### Identification of a crystal of prescribed surface energy among films that contain iridium

Which of 10 films that contain iridium has a surface energy of 1.6 J/m², within 0.1 J/m²? The surface energy is calculated with PBE in VASP, one candidate at a time. Earlier calculations have given the mean nearest-neighbour distance for every candidate. These values are collected below.

```
candidate	crystal structure	film	mean nearest-neighbour distance (Å)
IrW(001)	Pmma	14.6 Å	2.723
PdIr4(100)	C2/m	4.0 Å	2.622
Na4IrO4(001)	I4/m	4.8 Å	2.090
TiIrSi2(100)	Pmn2_1	7.9 Å	2.450
CoIr(11-20)	R-3m	8.0 Å	2.508
IrSnO4(100)	Cmmm	13.3 Å	2.000
CoIrSiGe(100)	P2_1	13.9 Å	2.338
Ir2SiGe(100)	P2_1	9.7 Å	2.485
IrO2(100)	rutile	11.4 Å	1.976
CoIrRu(100)	Imm2	5.4 Å	2.506
```

For films that contain iridium, a higher surface energy has mostly been found together with a larger mean nearest-neighbour distance in earlier results, and candidates are chosen on this basis. A first calculation is made for PdIr4(100), giving 2.6 J/m². Since the result is too high, a smaller mean nearest-neighbour distance is required. The candidate CoIrSiGe(100) (2.338 Å) gives 1.5 J/m². The search is ended here, since this crystal is the one sought. It was found after two runs.